We search 13 crystals that contain boron for a maximum atomic spin moment of 0.63 μB, within 0.05 μB, calculating one candidate at a time with LDA in VASP. The calculations use crystal structures that had already been relaxed with another method, PBEsol. Earlier calculations provide the density of states near the Fermi level for each of the candidates, which we collect in the table below.

| candidate | DOS within 0.2 eV of the Fermi level (states/eV per atom) |
|---|---|
| MnCrB8 (P2/m) | 0.276 |
| ScFeBC (P4mm) | 0.673 |
| MnMoB8 (P2/m) | 0.210 |
| LuFeBC (P4mm) | 0.688 |
| CrNiB8 (C2/m) | 0.455 |
| MnB (Pnma) | 0.796 |
| Fe2MoB4 (Immm) | 0.585 |
| Fe2B (I4/mcm) | 0.997 |
| FeNiB (Fmmm) | 1.018 |
| MnCrB7C (Pm) | 0.321 |
| MnB (Cmcm) | 0.843 |
| Co2B (I4/mcm) | 1.135 |
| MnCrB8 (C2/m) | 0.223 |

Among crystals that contain boron, a higher density of states near the Fermi level has mostly gone together with a larger maximum atomic spin moment in earlier results. This trend, which we apply only within crystals that contain boron, guides our choice. For the first candidate, MnCrB8 (P2/m), the calculation gives 0.35 μB. Since the result is below the target, we turn to a crystal with a higher density of states near the Fermi level, namely CrNiB8 (0.455 states/eV per atom). It gives 0.00 μB. The result for CrNiB8 does not follow the expected trend and lies further from the target. So the density of states near the Fermi level is not all that counts, and the search goes on. Since the result is below the target, we turn to a crystal with a higher density of states near the Fermi level, namely MnB (Cmcm) (0.843 states/eV per atom). It gives 1.48 μB. The linear estimate from the last two results is a density of states near the Fermi level of roughly 0.620 states/eV per atom. Among those left, Fe2MoB4, at 0.585 states/eV per atom, is nearest, and its calculation gives 0.64 μB. This is the crystal we were looking for, so the search ends here after four runs.